The question is at which volume per atom the pressure of BiTe (rock salt) reaches 0.9 GPa, within 0.2 GPa. Calculations with PBE+D4 in the unnamed plane-wave code answer it. Runs are available only at 31.668, 32.329, 32.99 and 33.648 Å³.

The search starts at 32.99 Å³. The result is 0.0 GPa.

The last result was too low. The next setting was chosen on the side indicated by a known effect. That effect is that a smaller volume means a higher pressure. With 31.668 Å³, the value is 2.2 GPa.

A linear estimate from the last two runs puts the target near 32.45 Å³. The closest setting is 32.329 Å³, which gives 1.0 GPa.

The search finished after three runs. The last result is within the tolerance.